## Searching crystals that contain gallium for a target volume per atom

The aim is to find, among 14 crystals that contain gallium, a crystal whose volume per atom is 30.27 Å³ within 0.80 Å³. Each candidate is calculated in turn with PW91 in VASP.

The mean atomic mass of each candidate is already known:

| candidate | mean atomic mass (u) |
|---|---|
| GaAlSb2 (R3m) | 85 |
| GaNi (CsCl type) | 64 |
| GaSb (zinc blende) | 96 |
| Sr2NbGaO6 (P4/mmm) | 43 |
| AlGa3SbAs3 (Pmm2) | 73 |
| AlGaIn2SbAs3 (Pmm2) | 84 |
| GaAgTe2 (I-42d) | 108 |
| GaAlN2 (P-4m2) | 31 |
| GaTlAsP (R3m) | 95 |
| Nb6AlGa (Pm-3) | 82 |
| GaInCdO4 (Imma) | 52 |
| GaAlAs2 (P-4m2) | 62 |
| GaInBi2 (P4/mmm) | 151 |
| Mn3GaC (Pm-3m) | 49 |

Earlier results for crystals that contain gallium show that those with a higher mean atomic mass mostly have a larger volume per atom, and this guides the choice.

The first candidate is GaTlAsP, and its volume per atom comes out as 26.12 Å³. The value falls short, so the next candidate has a higher mean atomic mass: GaAgTe2 (108 u), giving 31.60 Å³. The last two results, joined by a straight line, suggest a mean atomic mass of about 105 u. Among the remaining crystals, GaSb at 96 u is closest. It gives 30.01 Å³. This crystal is the one that was looked for, so the search ends here.